### Search over biaxial strain in the (001) plane for a target minimum direct gap in YSc2Al3N6 (C2/m)

The question is at which biaxial strain in the (001) plane the minimum direct gap of YSc2Al3N6 (C2/m) reaches 1.72 eV, within 0.01 eV. Calculations with PBEsol in VASP answer it. Runs are available only at -2, -1, 0, +1 and +2 %.

The first setting is +2 %. It gives 1.75 eV.

The starting setting was the most extreme one available. Its value exceeded the target. Settings on the far side do not exist, so the search moved the other way. With +1 %, the value is 1.72 eV.

The target of 1.72 eV is reached within the tolerance. The search ends here after two runs.